The task: among 12 films with (11-20) faces, find a crystal with an ionisation energy of 5.72 eV, within 0.10 eV. The unnamed code with PBEsol calculates one candidate after another. The table below lists the band gap of every candidate, taken from earlier calculations.

| candidate | crystal structure | film | band gap (eV) |
|---|---|---|---|
| YAlO3(11-20) | R-3c | 5.3 Å | 4.06 |
| Zn2Cd3Te3S2(11-20) | R3m | 6.4 Å | 1.67 |
| Zn3CdO4(11-20) | P3m1 | 6.6 Å | 1.11 |
| Mg2ZnCdO4(11-20) | P3m1 | 6.6 Å | 1.76 |
| Zn2CdHgS4(11-20) | P3m1 | 5.9 Å | 2.00 |
| CdHg4S5(11-20) | R3m | 8.3 Å | 0.85 |
| SrMg2As2(11-20) | P-3m1 | 4.4 Å | 1.40 |
| SiGe2Sn(11-20) | P3m1 | 8.2 Å, H-capped | 1.18 |
| MgHgTe2(11-20) | R3m | 4.6 Å | 1.95 |
| Cd2H2BrClO2(11-20) | P3m1 | 5.5 Å | 2.65 |
| LiSbO3(11-20) | R-3 | 10.4 Å | 2.22 |
| Al2TeC(11-20) | R3m | 9.0 Å | 0.43 |

Earlier results for films with (11-20) faces show that those with a larger band gap mostly have a higher ionisation energy, and this guides the choice of the next candidate.

Starting with SiGe2Sn(11-20), we find an ionisation energy of 4.68 eV. Too low, so we pick a crystal with a larger band gap, namely LiSbO3(11-20) at 2.22 eV. It yields 7.30 eV. From a straight line through the last two results, the target corresponds to a band gap of about 1.59 eV. Of the crystals left, Zn2Cd3Te3S2(11-20) (1.67 eV) fits best and returns 5.48 eV. The last two points, on a straight line, place the target near a band gap of 1.74 eV. We choose Mg2ZnCdO4(11-20), whose band gap of 1.76 eV comes closest, and obtain 5.78 eV. So the search ends here, with the crystal it looks for.